YScGaN3 (P3m1): strain along [11-20] under uniaxial stress needed for a given volume per atom

Target: volume per atom of 11.623 Å³ for YScGaN3 (P3m1), within 0.006 Å³. Setting to vary: strain along [11-20] under uniaxial stress. Calculations with PBEsol in the unnamed code. The available settings are -1, 0, +1 and +2 %. Nothing in between can be run.

At 0 % the value is 11.580 Å³. So far the value is too low. We know that stretching a crystal usually gives it more volume. That points to +2 %, which gives 11.677 Å³. From a straight line through the last two results: about +0.9 %. Nearest setting, +1 %, gives 11.622 Å³. This is within the tolerance of the target. The search ends.

All runs so far, in the order they were made:

| strain (%) | volume per atom (Å³) |
|---|---|
| 0 | 11.580 |
| 2 | 11.677 |
| 1 | 11.622 |